### Tuning the surface energy of BeO (P4_2/mnm) by thickness of a film with (101) faces

Task: find the thickness of a film with (101) faces at which the surface energy of BeO (P4_2/mnm) reaches 1.765 J/m², within 0.004 J/m². Calculations with PBEsol in the unnamed plane-wave code answer this. The available settings are 4.6, 7, 9.3 and 11.6 Å, and nothing in between can be run.

Run one: 4.6 Å, giving 1.688 J/m².

Already at an end of the range, the first run gave a value that is too low. That leaves settings on one side only. Next is 9.3 Å, which gives 1.776 J/m².

With the target bracketed by 4.6 Å and 9.3 Å, 7 Å is tried next. Result: 1.766 J/m².

That is within the tolerance of the target, so the search ends.